Finding the share of P replaced by As that gives GaIn3P4 (Amm2) its target lattice parameter b

The question for GaIn3P4 (Amm2) is at which share of P replaced by As its lattice parameter b reaches 8.4271 Å, within 0.0200 Å. We are answering it with PBE+D3(BJ) calculations in VASP 6.6.1. We can carry out the calculations at 0, 25, 50, 75 and 100 %, and at no other settings.

The first run, at 0 %, gives 8.1793 Å. A value that is too low from the very end of the range narrows things down to one side. Our next run therefore used 50 %, and it returned 8.3177 Å. From the last two points, a straight line hits the target at roughly 90 %. The closest setting on offer is 100 %, with a result of 8.5023 Å. A straight line through the last two runs reaches the target at about 80 %. The nearest setting we can use is 75 %, which gives 8.4365 Å. That result falls inside the tolerance, which completes the search.